The question here is at which strain along [0001] under uniaxial stress the band gap of InAlN2 (P3m1) reaches 1.958 eV, within 0.007 eV, and we answer it with HSE06@PBE calculations in GPAW. These calculations start from structures that had already been relaxed with PBEsol. Only the settings 0, +0.5, +1 and +1.5 % are available for runs, so the search is limited to these.

The first run, at 0 %, gives 2.052 eV. Since the extreme setting we began with gave a value that was too high, the search could only proceed in one direction. Running +1 % next gave 1.962 eV. This lies within the tolerance of the target, so the search ends here, after two runs.